Determination of the pressure at which SiO2 (rutile) attains a specified width of the top valence band

This record addresses the following question: at which pressure does the width of the top valence band of SiO2 (rutile) reach 2.61 eV, within 0.01 eV? The answer is determined by calculations with PBE in the unnamed code. Results exist for the settings -2, -1, 0, 0.9, 2.1, 4.5, 9, 15, 22.5 and 30 GPa only. Intermediate settings were not computed.

At 0 GPa, the initial calculation yields 2.56 eV.

Being too low, the result calls for a second run. With no direction known from one run, 0.9 GPa is chosen, giving 2.57 eV.

From the last two points, a linear estimate puts the target at roughly 4.50 GPa. The nearest setting is 4.5 GPa, where the result is 2.61 eV.

The search therefore ends, having required three runs in total.